# Search of crystals of space group Cm by Young's modulus

We look for a crystal with a Young's modulus of 29 GPa, allowing 3 GPa. There are 12 candidates, all crystals of space group Cm. The calculations use SevenNet-0 in SevenNet 0.13.0, one candidate at a time. Each candidate has a known mean nearest-neighbour distance from earlier calculations. See the table.

| candidate | mean nearest-neighbour distance (Å) |
|---|---|
| HfIn2GeO7 | 1.9027 |
| Y2HfGeO7 | 1.9262 |
| NbSiC2 | 1.9416 |
| Ba3InCdSb4 | 3.1587 |
| V3MoO8 | 1.8895 |
| Mg5CuO6 | 2.0294 |
| Al6Ga2SbP7 | 2.3871 |
| Zn5CdSe3S3 | 2.4090 |
| K3TaNb2O9 | 2.1002 |
| Zn2CuO3 | 1.9839 |
| Al4BSb3As2 | 2.3885 |
| Sn4Te3SeS4 | 2.6950 |

The rule for crystals of space group Cm is simple. A larger mean nearest-neighbour distance mostly comes with a lower Young's modulus. So mean nearest-neighbour distance guides the search. First candidate: Mg5CuO6. Result: 113 GPa. The result is above the target. We pick a crystal with a larger mean nearest-neighbour distance. This is Ba3InCdSb4, at 3.1587 Å. It gives 23 GPa. This is too low, so we need a smaller mean nearest-neighbour distance. Sn4Te3SeS4 has 2.6950 Å. Its result is 27 GPa. So this is the crystal we wanted. It meets 29 GPa.